The question is which of 12 crystals that contain zinc has a phonon-limited resistivity at 300 K of 45.65 μΩ cm, within 2.00 μΩ cm. The phonon-limited resistivity at 300 K is calculated for one candidate at a time with r2SCAN in the unnamed code. From earlier calculations, the following values of Drude plasma energy are available for the candidates:

| candidate | Drude plasma energy (eV) |
|---|---|
| Y3Zn2Cu (P4/mmm) | 3.90 |
| ZnPt (WC type) | 7.84 |
| ZnCu (CsCl type) | 9.89 |
| MgZnSn (half-Heusler) | 4.41 |
| Zn2InN (R-3m) | 4.87 |
| SrZn5 (P6/mmm) | 6.01 |
| ZnPd (P4/mmm) | 7.40 |
| ZnPt3 (Cu3Au type) | 6.59 |
| Zn3Pt (P-6m2) | 7.09 |
| LaZnSi (P6_3/mmc) | 3.42 |
| LiZn (Fd-3m) | 8.06 |
| Y3Mg2Zn (P-3m1) | 3.58 |

Earlier results for crystals that contain zinc show that those with a higher Drude plasma energy mostly have a lower phonon-limited resistivity at 300 K. This was used to guide the choice of candidates. First, ZnPt is tried, giving 5.83 μΩ cm. Too low a value is found, so the search moves to a lower Drude plasma energy. For Y3Zn2Cu, with 3.90 eV, 50.72 μΩ cm is obtained. Following a straight line through the last two results, a Drude plasma energy of about 4.34 eV should fit. MgZnSn, with 4.41 eV, is the nearest remaining and gives 14.57 μΩ cm. Search outcome: no match. According to the guiding rule and the values computed so far, the wanted crystal should have a Drude plasma energy in the range 3.90 eV to 4.41 eV. No candidate left untested falls within this range. The closest value, 50.72 μΩ cm, was given by Y3Zn2Cu.